Finding the pressure that gives Si5Ge2 (Cm) a wanted lattice parameter c

Question: at what pressure is the lattice parameter c of Si5Ge2 (Cm) equal to 9.494 Å, within 0.005 Å? Method: PBEsol calculations with GPAW 26.7.0. Only the settings 0, 1, 2 and 3 GPa are available for runs.

At 0 GPa, the first result is 9.527 Å. The current value is too high. Since pressure usually shortens the lattice parameters, we choose 2 GPa, and the result is 9.457 Å.

A linear estimate from the last two runs points to about 0.9 GPa, so we run at 1 GPa, the closest setting, and get 9.491 Å. This meets the target within the tolerance, and the search ends.